**Choice of biaxial strain in the (001) plane for a set mean nearest-neighbour distance of SiO2 (rutile)**

The question is at which biaxial strain in the (001) plane the mean nearest-neighbour distance of SiO2 (rutile) reaches 1.7723 Å, within 0.0005 Å. Calculations with PET-OMat-S in UPET 0.3.1 answer it. Each run must use one of the settings -2, -1, 0, +1 and +2 %.

At 0 % the result is 1.7737 Å. The value is too high. One run gives no direction. The second run, at -1 %, yields 1.7757 Å. A straight line through the last two runs reaches the target at about +0.7 %. The nearest available setting is +1 %. It gives 1.7714 Å. The results for 0 % and +1 % straddle 1.7723 Å. The two settings are neighbours, so no setting lies between them. Neither result is close enough. The closest setting is +1 %, with a value of 1.7714 Å. The target would be reached at about +0.6 % on a straight line.